Calculations with PBEsol in VASP, one candidate at a time, are to find which of 11 films that contain mercury has an ionisation energy of 5.798 eV within 0.050 eV.

Earlier calculations give the band gap of each candidate, as listed in the table below.

| candidate | crystal structure | film | band gap (eV) |
|---|---|---|---|
| CdHg4Te5(100) | I-4m2 | 6.9 Å | 0.79 |
| ZnHg2Te2Se(100) | Imm2 | 6.6 Å | 0.77 |
| MgBeHgS3(11-20) | P3m1 | 7.7 Å | 1.96 |
| Hg3Te2Se(100) | I-4m2 | 4.5 Å | 1.00 |
| Cd4HgTe4Se(010) | Imm2 | 11.4 Å | 0.80 |
| HgPb3Te3Se(010) | Amm2 | 18.2 Å | 0.45 |
| CdHgSeS(11-20) | P3m1 | 4.2 Å | 1.81 |
| Mg4HgTe5(100) | I-4 | 5.1 Å | 1.92 |
| KHgS(001) | C2/m | 21.3 Å | 1.04 |
| HgCdTe2(100) | Pmn2_1 | 4.6 Å | 1.90 |
| Zn5Cd3Hg2O10(11-20) | – | 8 Å, Hg at the surface | 1.05 |

Since earlier results for films that contain mercury mostly pair a larger band gap with a higher ionisation energy, the search is steered accordingly.

The calculation for Mg4HgTe5(100), taken first, yields 5.603 eV. Since the result is too low, MgBeHgS3(11-20) is taken next, with its larger band gap of 1.96 eV. It gives 5.839 eV. This is the crystal in question, and no further candidates need be examined.